## Finding the biaxial strain in the (0001) plane at which HgPt2Te3 (P-3m1) reaches a set density

For HgPt2Te3 (P-3m1) I look for the biaxial strain in the (0001) plane that brings the density to 11.32 g/cm³, give or take 0.01 g/cm³, using PBEsol in VASP. Runs are possible at -3, -2, -1 and 0 % only, so I have to work with those points.

At 0 % the first run gives 11.13 g/cm³.

The value so far is too low. Since stretching a crystal usually lowers its density, I moved to -2 %, which gives 11.32 g/cm³.

That is within the tolerance, so I stop here after two runs.